**Selecting among crystals that contain tellurium by their formation energies**

This search targets a formation energy of -1.48 eV/atom (within 0.06 eV/atom) among 15 crystals that contain tellurium. I calculate candidates one by one with optB88-vdW in CP2K.

The following table lists the mean atomic mass of all candidates, which is known beforehand.

```
candidate    structure  mean atomic mass (u)
Ca4Te3S          Pm-3m                    72
Sc2TeSe           R-3m                    74
Cd5TeSe4         I-4m2                   101
ZnCdTeSe           R3m                    96
Au2Ge2Te5        P-3m1                   131
WSnTe4            P3m1                   135
Al2Ge2Te5        P-3m1                    93
AlAuTe2          P-3m1                   120
ZrHfTi2Te8        P2/m                   116
WSnTe2Se2          P-1                   119
WSn3Te8          P-6m2                   130
Cd5Hg2Te6Se       Imm2                   129
BiSbTeSe2          R3m                   123
GeBi2Te4           R3m                   143
Ge2BiSb3Te8        R3m                   124
```

Earlier results for crystals that contain tellurium show that those with a higher mean atomic mass mostly have a higher formation energy. I use this trend to guide the choice of the next candidate.

The first candidate is ZrHfTi2Te8, for which I obtain -0.91 eV/atom. Since the value is too high, the next candidate should have a lower mean atomic mass. I take ZnCdTeSe (96 u), which yields -0.55 eV/atom. The result for ZnCdTeSe moved away from the target, against the rule of thumb, so the mean atomic mass is not all that matters. With the result above the target, I move to Ca4Te3S, whose mean atomic mass of 72 u is lower. The calculation gives -1.90 eV/atom. A linear estimate from the last two points gives a mean atomic mass of about 79 u. I therefore calculate Sc2TeSe, with 74 u the closest remaining, and get -1.47 eV/atom. The value agrees with -1.48 eV/atom within the tolerance, so this crystal is the answer to the search.